Finding the right effective electron mass among crystals of three elements

Calculations with SCAN in GPAW, made one candidate at a time, are used to find which of 11 crystals of three elements reaches an effective electron mass of 0.258 mₑ, within 0.020 mₑ. The crystal structures had already been relaxed with PBE before these calculations were made.

The table that follows sets out the minimum direct gap for each candidate, taken from earlier calculations.

```
candidate  structure  minimum direct gap (eV)
MgHg3S4         Amm2                      0.4
ScInN2          P3m1                      1.6
HfGeO4          Cmmm                      2.0
Rb2GeF6        P-3m1                      6.5
Rb2HfF6        P-3m1                      7.9
AlIn5P6         P3m1                      1.1
AlAgTe2        I-42d                      1.4
Rb2ZrF6        P-3m1                      7.5
SiSnC2        P6_3mc                      2.3
HfSiO4         F-43m                      5.3
HfSiO4          Cmmm                      2.4
```

Looking at earlier results for crystals of three elements, a larger minimum direct gap generally comes with a larger effective electron mass. This trend, limited to crystals of three elements, shapes the search.

Beginning with Rb2ZrF6, we obtain an effective electron mass of 3.520 mₑ.

The last result is too high. Going to a smaller minimum direct gap means AlIn5P6, with 1.1 eV, and its result is 0.084 mₑ.

A linear estimate from the two latest results places the target at about 1.4 eV in minimum direct gap. AlAgTe2, at 1.4 eV, is the closest remaining candidate, giving 0.118 mₑ.

Since the value is below the target, a crystal with a larger minimum direct gap comes next. HfGeO4 (Cmmm), whose minimum direct gap is 2.0 eV, yields 0.331 mₑ.

From the last two results, the linear estimate is a minimum direct gap of about 1.8 eV. ScInN2 comes nearest among those not yet tried, with 1.6 eV, and gives 0.211 mₑ.

So the search stops short. Taken together with the rule that has guided it, the results so far place the wanted minimum direct gap between 1.6 eV and 2.0 eV, and not one of the candidates left to try lies there. Of everything calculated, ScInN2 came nearest, with 0.211 mₑ.